### Adjustment of strain along [1-100] under uniaxial stress to reach the required density of Sn2Se3S (P-3m1)

At which strain along [1-100] under uniaxial stress does the density of Sn2Se3S (P-3m1) come to 5.633 g/cm³, within 0.004 g/cm³? PBE+D3(BJ) calculations in VASP were used to find out. The calculations could be set up at -2, -1, 0, +1 and +2 % and at no other settings.

The first run, at 0 %, gave 5.655 g/cm³. Because stretching a crystal usually lowers its density, and because the value so far was too high, the search continued with +1 %. This run gave 5.635 g/cm³. The result met the target of 5.633 g/cm³ within the tolerance, so no further runs were made.